At which biaxial strain in the (10-10) plane does the volume per atom of K3NaS2O8 (P-3m1) reach 14.75 Å³, within 0.04 Å³? I answer this with PBEsol calculations in VASP. I can run calculations only at the following settings: -1.2, 0, +1.2 and +2.4 %.

I start at 0 % and obtain 14.50 Å³. The value so far is too low. Since stretching a crystal usually gives it more volume, I moved to +1.2 %, which gives 14.74 Å³. That is within the tolerance, so the search ends here.